# Finding a target net spin moment per atom among crystals that contain titanium

The aim is to find, among 9 crystals that contain titanium, one with a net spin moment per atom of 0.168 μB (tolerance 0.007 μB). Each candidate is calculated in turn with PW91 in GPAW 26.7.0. All calculations use structures relaxed previously with PBE. Each candidate already has a calculated density of states near the Fermi level from earlier work. These are the values:

| candidate | structure | DOS within 0.2 eV of the Fermi level (states/eV per atom) |
|---|---|---|
| ZrTiCoSi2 | I-4m2 | 0.9 |
| LaTiRuSnO6 | F-43m | 0.3 |
| HfTiCoSi2 | I-4m2 | 0.8 |
| TiVCrN3 | P3m1 | 0.5 |
| TiCo4W | F-43m | 1.6 |
| TiVO4 | I-4m2 | 0.6 |
| TiIn3O6 | R3 | 0.4 |
| TiGa3O6 | R3 | 0.4 |
| TiAl3O6 | R3 | 0.4 |

The choice is guided by earlier results for crystals that contain titanium, where a higher density of states near the Fermi level mostly came with a larger net spin moment per atom. The calculated net spin moment per atom of TiIn3O6, the first candidate, is 0.022 μB. Below target, so the next candidate has a higher density of states near the Fermi level: ZrTiCoSi2 at 0.9 states/eV per atom. It gives 0.240 μB. Linear estimate from the last two points: density of states near the Fermi level about 0.7 states/eV per atom. Nearest candidate left: TiVO4 at 0.6 states/eV per atom. Result: 0.163 μB. That is close enough to 0.168 μB to be within the tolerance, so this crystal is the one sought.